### The band gap of HfSO5 (Pnma) as a function of share of S replaced by Te

We searched for the share of S replaced by Te that brings the band gap of HfSO5 (Pnma) to 1.56 eV within 0.04 eV, calculating each setting with PBE in VASP. Calculations are available only at 0, 25, 50, 75 and 100 %, so the answer is limited to these settings.

We started at 0 %, which gives 4.22 eV. With the first run at an extreme setting giving too high a value, there was only one way to go, and 50 % was run next, giving 1.57 eV. The target, 1.56 eV, is thus reached within the tolerance after two runs, and the search ends.